We searched among 11 crystals of space group Pa-3 for one with a band gap of 4.5 eV, within 0.1 eV, calculating the band gap of one candidate at a time with WC in FLEUR MaX-R8.1. The structures used here had first been relaxed with a different method, r2SCAN. We already had the mean atomic mass for all candidates, as shown in the table.

```
candidate  mean atomic mass (u)
PtBi2                    204.35
RuO2                      44.36
ZnO2                      32.46
SiO2                      20.03
NbO2                      41.63
MgH2                       8.77
SnO2                      50.24
PdAs2                     85.42
MgTe2                     93.17
RuS2                      55.06
IrO2                      74.74
```

The choice was guided by earlier results for crystals of space group Pa-3: among them, a higher mean atomic mass mostly came with a smaller band gap.

Starting with MgTe2, we found a band gap of 1.1 eV. Since the value was below the target, the search moved to a lower mean atomic mass with SiO2, at 20.03 u, which gave 4.5 eV. With the value inside the tolerance around the target of 4.5 eV, this crystal was the answer, found after two runs.